Which of these 15 crystals of three elements has a maximum zone-centre phonon frequency without LO shift of 710.11 cm⁻¹, to within 30.00 cm⁻¹? We find out by calculating candidates one after another with PBEsol in Quantum ESPRESSO. For each candidate, the bulk modulus from earlier calculations is listed below.

```
candidate     structure  bulk modulus (GPa)
PbBrF            P4/nmm               47.23
VMoC2             P-3m1              332.32
CaTa2O6           P-31m              112.50
Be2TeSe           I-42d               69.56
BaCdF4             R-3m               79.13
BaSrF4           P4/mmm               66.35
B3AsN2            I-4m2              255.42
Al4P3N            P-43m              104.13
HfNbC2            P-3m1              256.31
ScSbO4             Cmmm              183.40
ScAlPd2         Heusler              146.83
LiBiO3              R3c               95.64
LiAlO2         I4_1/amd              160.98
LaB2C2           P4/mbm              173.15
TaInPt     half-Heusler              176.53
```

The choice is guided by earlier results for crystals of three elements, where a higher bulk modulus usually came with a higher maximum zone-centre phonon frequency without LO shift.

Our first run is on TaInPt, which gives 187.93 cm⁻¹.

Too low. Next is HfNbC2, whose bulk modulus is higher at 256.31 GPa, and it gives 640.97 cm⁻¹.

Since the value is too low, we try VMoC2, which has a higher bulk modulus of 332.32 GPa. Result: 694.33 cm⁻¹.

So this is the one, and the search ends here.